## Screening films that contain arsenic for a specified electron affinity

Among 11 films that contain arsenic, we seek an electron affinity of 4.349 eV, allowing a deviation of 0.020 eV. Calculations with PBEsol in GPAW proceed one candidate at a time. A relaxation with PBE precedes these calculations and fixes the crystal structures. Previous calculations provide the band gap of all candidates, and the following table summarizes them.

| candidate | crystal structure | film | band gap (eV) |
|---|---|---|---|
| AlGa3AsP3(010) | Cm | 7.9 Å | 1.252 |
| Tl2Ag2AsCl(100) | Pmn2_1 | 4.6 Å | 1.226 |
| Al3SbAs2(11-20) | P3m1 | 8.3 Å | 0.893 |
| GaIn2As3(100) | Imm2 | 8.5 Å | 0.927 |
| Al10Ga5As9P6(100) | – | 10 Å, P at the surface | 0.788 |
| AlIn2As3(010) | Cc | 6.4 Å | 0.450 |
| AlInSbAs(11-20) | R3m | 8.8 Å | 0.896 |
| ScAlAs2(11-20) | R-3m | 3.8 Å | 0.862 |
| CdSiAs2(110) | I-42d | 8.5 Å | 0.822 |
| Ga2InAs3(010) | Imm2 | 18.7 Å | 0.455 |
| AlGa2As2P(010) | Imm2 | 8.0 Å | 1.063 |

The choice of the next candidate follows a trend seen in earlier results for films that contain arsenic: a larger band gap mostly comes with a smaller electron affinity.

A first calculation, for ScAlAs2(11-20), returns 3.961 eV.

Since the result falls short of the target, the next candidate has a smaller band gap. We take Ga2InAs3(010) (0.455 eV) and find 4.343 eV.

This crystal matches the target 4.349 eV and ends the search after two runs.